Volume per atom of CuPt (R-3m) as a function of biaxial strain in the (0001) plane

Target: a volume per atom of 13.9 Å³ for CuPt (R-3m), within 0.1 Å³. Setting varied: biaxial strain in the (0001) plane. Method: PBEsol in VASP 6.6.1. For this question, the choice is limited to 0, +1, +2 and +3 %, since those are the only settings at which runs are possible.

The first run, at 0 %, gives 13.4 Å³. At this point the result is too low. It is known that stretching a crystal usually gives it more volume. Following that, the next run uses +2 %, and the value there is 13.7 Å³.

The last two runs suggest, by a straight line, a setting of about +3.3 %. At +3 %, the closest available, the result is 13.9 Å³. That result is close enough to the target, and the search ends.